Which of these 12 crystals of space group P4/mmm reaches a shear modulus of 112.4 GPa? A miss of up to 3.0 GPa is allowed. We compute the shear modulus of one candidate after another, using MACE-MPA-0 in MACE. From earlier calculations we have the mean nearest-neighbour distance of all candidates. The table lists them.

| candidate | mean nearest-neighbour distance (Å) |
|---|---|
| Ba3ZnP2Te | 2.8665 |
| BaZrSeO2 | 2.4560 |
| InAlN2 | 2.2061 |
| CsGaRe2O6 | 2.0193 |
| Nb4Cu3Ir | 2.7843 |
| La2MgGeO6 | 2.0573 |
| WMoO6 | 1.9267 |
| KYSn2O6 | 2.1925 |
| Fe6Pd5Pt | 2.6941 |
| CaHf2PbO6 | 2.2335 |
| TaCrC2 | 2.1542 |
| ZrHfB2 | 2.4405 |

Among crystals of space group P4/mmm, a larger mean nearest-neighbour distance mostly goes with a lower shear modulus. We use this to choose the next candidate.

KYSn2O6 comes first. Its shear modulus is 87.7 GPa. This is below the target. Next comes WMoO6, whose mean nearest-neighbour distance is smaller: 1.9267 Å. It gives 111.2 GPa. This is the crystal we were looking for.